# Finding the strain along [001] under uniaxial stress that gives MgCdTe2 (P-4m2) a target transverse strain

Using SIESTA 5.4.2 with PBE+D3(BJ), we search for the strain along [001] under uniaxial stress at which MgCdTe2 (P-4m2) has a transverse strain of -0.959 %, to within 0.100 %. Runs can be done at -2.4, -1.2, +1.2 and +2.4 %, but not at any setting in between or beyond.

The search begins at -1.2 %, with a result of 0.469 %. Physics helps here: a crystal that is stretched in one direction usually shrinks across it. As the current value is too high, we move to +1.2 %. The result is -0.478 %. Drawing a straight line through the last two points puts the target near +2.4 %, so we run at +2.4 %, the closest setting available, and get -0.991 %. That meets the target of -0.959 %. The search is complete after three runs.